Goal: a density of 5.0 g/cm³ for Si2GeSn3N8 (Pm), within 0.1 g/cm³, by varying the share of Sn replaced by Hf. All runs use PBE in SIESTA. Only the settings 0, 33.3, 66.7 and 100 % are available for runs.

The first run, at 100 %, gives 6.5 g/cm³. Result of the first run, at the edge of the range: too high. The search therefore moves to the only side left and runs 33.3 %, obtaining 5.4 g/cm³. From a straight line through the last two results, the target lies near 9 %. At 0 %, the closest available setting, the result is 5.0 g/cm³. The result lies within the tolerance of the target, and the search stops after three runs.

All runs from the steps above are collected here in the order of execution.

| share replaced (%) | density (g/cm³) |
|---|---|
| 100 | 6.5 |
| 33.3 | 5.4 |
| 0 | 5.0 |